Crystals that contain indium screened for a given band gap

Sought is a crystal among 13 crystals that contain indium whose band gap is 2.812 eV (within 0.200 eV). Candidates are calculated one after the other with HSE06, using VASP 6.6.1. The crystal structures had been relaxed with PBEsol before these calculations. The table below gives the known mean atomic mass of every candidate.

```
candidate       structure  mean atomic mass (u)
In3AuP2Te2          P-4m2                107.32
Al2Ga2In4SbAs7       Amm2                 81.18
Al5In2As7           I-4m2                 63.50
Ga2In3As2P3          Imm2                 72.67
Sc2AlInN4            Pmmm                 35.97
Al4InSb5              R3m                 83.15
ScInO3               C2/m                 41.55
MgIn4CdO8           F-43m                 51.71
Sc3Al2InN6           P3m1                 32.31
Ga2In2AsP3            R3m                 67.12
InCdSbS               R3m                 95.26
NaInW2O8               P2                 52.79
AlIn3Sb4              R3m                107.31
```

Previous calculations on crystals that contain indium mostly show a smaller band gap for those with a higher mean atomic mass. The search was guided accordingly.

A first calculation for Al4InSb5 yields 1.579 eV. Since the value is too low, a lower mean atomic mass is looked for. Al5In2As7 (63.50 u) is chosen and gives 1.950 eV. With the result below the target, MgIn4CdO8 is calculated next, as its mean atomic mass of 51.71 u is lower. This yields 2.978 eV. With this, the sought crystal is found, and no further candidates were calculated.